We search 10 crystals that contain selenium for a band gap of 0.8 eV, within 0.1 eV, running LDA in Quantum ESPRESSO on a single candidate at each step. The mean atomic mass of each candidate is already known and appears in the table below.

| candidate | structure | mean atomic mass (u) |
|---|---|---|
| Cd4SeS3 | P3m1 | 78.10 |
| Zn2BeTeSe2 | P3m1 | 70.89 |
| Cd3Te2Se | P3m1 | 111.90 |
| CaZnSeS | P3m1 | 54.12 |
| Hg6Te3SeS2 | Cm | 144.12 |
| Na2SeO | P6_3mc | 35.24 |
| In2Pt8Se | P4/mmm | 169.93 |
| NbWTe2Se2 | P-6m2 | 114.98 |
| Sc2SeO2 | I4/mmm | 40.18 |
| CdSe | wurtzite | 95.69 |

The search draws on earlier results for crystals that contain selenium, which show that a higher mean atomic mass mostly comes with a smaller band gap.

For the first candidate, In2Pt8Se, the calculation yields a band gap of 0.0 eV. This is too low, so the next candidate has a lower mean atomic mass: NbWTe2Se2, at 114.98 u. It gives 0.0 eV. Too low, so we turn to Zn2BeTeSe2, whose mean atomic mass of 70.89 u is lower. It gives 1.3 eV. A linear estimate from the last two results points to a mean atomic mass near 87.85 u. The closest remaining candidate is CdSe, at 95.69 u, and it yields 0.4 eV. A straight line through the last two results puts the target at a mean atomic mass of about 84.67 u. Of the remaining candidates, Cd4SeS3 comes nearest (78.10 u) and gives 0.6 eV. Based on the completed runs and the rule that guides the search, the wanted crystal should show mean atomic mass between 70.89 u and 78.10 u. None of the untried candidates lies in that window, so the search closes here. The nearest value belongs to Cd4SeS3, which gives 0.6 eV.